### Finding the strain along [010] under uniaxial stress that gives Ga2InN3 (Cm) the wanted band gap

Using PBEsol in Quantum ESPRESSO, we looked for the strain along [010] under uniaxial stress at which the band gap of Ga2InN3 (Cm) comes to 0.598 eV, allowing a deviation of 0.006 eV. Calculations are available only at -3, -2, -1 and 0 %, so the answer is limited to these settings.

At 0 %, the starting point, the result is 0.633 eV. With the first run at an extreme setting giving too high a value, there was only one way to go, and −1 % was run next, giving 0.601 eV. The target, 0.598 eV, is thus reached within the tolerance after two runs, and the search ends.